One at a time, 11 crystals that contain bismuth are calculated with r2SCAN in the unnamed code until one gives an effective hole mass of 0.7 mₑ within 0.1 mₑ. Previously calculated values of the band gap for all candidates are collected in the table that follows.

| candidate | band gap (eV) |
|---|---|
| Al4Bi2O9 (Pbam) | 3.319 |
| LiBiO2 (R-3m) | 1.522 |
| BiTeF (P6_3mc) | 1.509 |
| Sr3Bi2O8 (R-3m) | 1.735 |
| Ba2TaBiO6 (Fm-3m) | 3.011 |
| CsMgBi (P4/nmm) | 0.996 |
| NbBiO4 (I4_1/a) | 3.237 |
| TaPb2BiO6 (Amm2) | 1.964 |
| YAl2BiO6 (R32) | 3.168 |
| Cu4Bi3SbS8 (Pm) | 0.747 |
| ZnBiAsSe (R3m) | 0.438 |

Earlier results for crystals that contain bismuth indicate that those with a larger band gap mostly have a larger effective hole mass, which is used to guide the search.

First in line is YAl2BiO6, with an effective hole mass of 1.2 mₑ. Next is TaPb2BiO6, whose band gap of 1.964 eV is smaller. Its result is 0.6 mₑ. This crystal is the one sought, and the search ends after two runs.